How I found the pressure for a chosen volume per atom in ZrHfCu2 (Pmma)

To find the pressure that brings the volume per atom of ZrHfCu2 (Pmma) to 16.46 Å³ (within 0.09 Å³), I ran a series of PBE calculations in VASP. My runs are limited to 0, 4, 8 and 16 GPa, with nothing in between.

First I tried 0 GPa. That gives 17.39 Å³.

The result so far is too high, and pressure lowers the volume per atom. That points to 8 GPa, and the run there gave 16.40 Å³.

So 8 GPa does it, with 16.40 Å³, close enough to 16.46 Å³. It took two runs.